**Going through crystals of space group P2/m that contain sulfur to hit a chosen mean nearest-neighbour distance**

Goal: find, among 13 crystals of space group P2/m that contain sulfur, a crystal with a mean nearest-neighbour distance of 2.55 Å, within 0.02 Å. We run SevenNet-l3i5+D3(BJ) in SevenNet 0.13.0 on one candidate at a time. What we do know up front is the mean atomic mass of every candidate:

```
candidate  mean atomic mass (u)
HfPtS4                     83.6
ZrHfS4                     66.3
W2Se3S                    106.1
TiPtS4                     61.9
HfSeS                      96.5
HfTiS4                     59.1
SnSeS                      76.6
Hf3TiS8                    70.0
Bi4Se3S3                  116.9
Hf3SnS8                    75.9
ZrPtS4                     69.1
Bi4Te4SO                  139.4
Hf3PtS8                    82.3
```

Here's a helpful pattern: among crystals of space group P2/m that contain sulfur, the mean atomic mass and the mean nearest-neighbour distance tend to rise together. A higher mean atomic mass mostly means a larger mean nearest-neighbour distance.

We start with HfTiS4, and its mean nearest-neighbour distance comes out at 2.45 Å.

This is too low. A crystal with a higher mean atomic mass is next. This is SnSeS, with a mean atomic mass of 76.6 u. It gives 2.64 Å.

A straight line through the last two results puts the target at a mean atomic mass of about 68.3 u. The closest remaining candidate is ZrPtS4, at 69.1 u, and it gives 2.44 Å.

From a straight line through the last two results, the target sits at about 73.2 u in mean atomic mass. Nearest of the remaining candidates is Hf3SnS8 (75.9 u), which gives 2.54 Å.

That matches the target of 2.55 Å within the tolerance, so this crystal is the one we wanted.